### Adjusting biaxial strain in the (001) plane to set the effective hole mass of TiZnCdSe4 (I-4)

Objective: find the biaxial strain in the (001) plane at which the effective hole mass of TiZnCdSe4 (I-4) reaches 0.653 mₑ within 0.020 mₑ. Each run is a PBEsol calculation in VASP 6.6.1. Runs are available only at the following settings: -3, -1.5, 0, +1.5 and +3 %.

Starting at 0 %, the result is 0.755 mₑ.

Result too high. To establish the direction, the next run is at -1.5 %: 0.662 mₑ.

The result agrees with the target of 0.653 mₑ within the tolerance. The search is complete after two runs.